Target: a volume per atom of 10.93 Å³ for ZrNb2N3 (Immm), within 0.03 Å³. Variable: biaxial strain in the (100) plane. Method: PBE in VASP 6.6.1. The available settings are restricted to -2.4, -1.2, 0, +1.2 and +2.4 %.

Run 1 is made at 0 %. Result: 11.25 Å³. -1.2 % is chosen next because the value so far is too high and stretching a crystal usually gives it more volume. It gives 11.07 Å³. A straight line through the two latest results gives about -2.1 %. The nearest setting that can be used is -2.4 %. It gives 10.94 Å³. This meets the target of 10.93 Å³ within the tolerance, and the search is complete after three runs.

For reference, the runs described above are listed below in order of execution.

```
strain (%),volume per atom (Å³)
0,11.25
-1.2,11.07
-2.4,10.94
```